## Finding the strain along [0001] under uniaxial stress at which MgZn2CdS4 (P3m1) reaches a target mean nearest-neighbour distance

This section seeks the strain along [0001] under uniaxial stress that brings the mean nearest-neighbour distance of MgZn2CdS4 (P3m1) to 2.3885 Å, within 0.0006 Å. The calculations are done with PBE in VASP. Only the settings -3, -2, -1 and 0 % were available for the runs.

With 0 % as the first setting, the result is 2.3978 Å.
It is known that stretching a crystal usually moves its atoms apart. With the present value too high, the next run therefore uses −1 %, which yields 2.3931 Å.
From a straight line through the last two points, about −2.0 % should reach the target. Running at the nearest setting, −2 %, gives 2.3888 Å.
The tolerance is satisfied at this point, which concludes the search.